Films that contain silicon: search for a set ionisation energy

Calculations with PBE in CP2K 2026.2 were made for one candidate after another, to find among 12 films that contain silicon one with an ionisation energy of 5.13 eV within 0.06 eV. The band gap of each candidate was known from earlier calculations and is listed in the table below.

| candidate | crystal structure | film | band gap (eV) |
|---|---|---|---|
| SiGe2Sn3(11-20) | P3m1 | 4.3 Å, H-capped | 1.60 |
| Si3Ge2(100) | C2/m | 5.7 Å, H-capped | 1.65 |
| SiGe6C(11-20) | P3m1 | 3.9 Å | 0.51 |
| MgSiO3(10-11) | R-3 | 7.9 Å | 3.12 |
| BaSiN2(001) | Cmce | 7.6 Å | 1.64 |
| Si5Ge(010) | Imm2 | 17.4 Å, H-capped | 0.87 |
| Si2Ge(100) | C2/m | 11.8 Å, H-capped | 1.11 |
| SiC(110) | zinc blende | 7.7 Å, H-capped | 2.29 |
| Mg2Si(110) | – | 11 Å, Mg at the surface | 0.26 |
| K2Si2Pb2O7(10-10) | P-3 | 5.0 Å | 3.35 |
| SiGeC(11-20) | P3m1 | 10.0 Å | 0.19 |
| LaNbSi2O8(100) | I-4m2 | 10.4 Å | 2.30 |

Earlier results for films that contain silicon had shown that those with a larger band gap mostly had a higher ionisation energy. This guided the choice of candidates.

1. Calculation began with BaSiN2(001), whose ionisation energy came out at 2.86 eV.
2. The result fell short of the target, and MgSiO3(10-11), whose band gap was 3.12 eV, was chosen for its larger band gap. It gave 5.49 eV.
3. This was too high, so a crystal with a smaller band gap came next: LaNbSi2O8(100), with 2.30 eV. It gave 6.99 eV.
4. Contrary to the rule of thumb, LaNbSi2O8(100) gave a result further from the target. The band gap evidently did not decide everything, and the search continued. Since the value was above the target, the search moved to a smaller band gap with Si3Ge2(100), at 1.65 eV, which gave 4.95 eV.
5. Since the value was below the target, the search moved to a larger band gap with SiC(110), at 2.29 eV, which gave 5.13 eV.

The result matched the target of 5.13 eV within the tolerance, so this crystal was the one sought.